The question is which pressure brings the effective electron mass of GeSn3O4 (C2/m) to 0.315 mₑ, with a tolerance of 0.006 mₑ. It is answered with rev-vdW-DF2 calculations in VASP. Results can be obtained for 0, 1.5, 3, 4.5 and 6 GPa, and for no setting in between or beyond.

Starting at 0 GPa, the result is 0.403 mₑ.
The first run used the setting at one end of the range. Its value was too high. Only settings on one side are left, so 1.5 GPa is next. It gives 0.353 mₑ.
The linear estimate from the last two runs is about 2.6 GPa. The closest setting that can be run is 3 GPa, and it gives 0.333 mₑ.
The last two runs define a straight line that meets the target at about 4.4 GPa. Running at the nearest available setting, 4.5 GPa, gives 0.317 mₑ.
This meets the target within the tolerance. The search ends after four runs.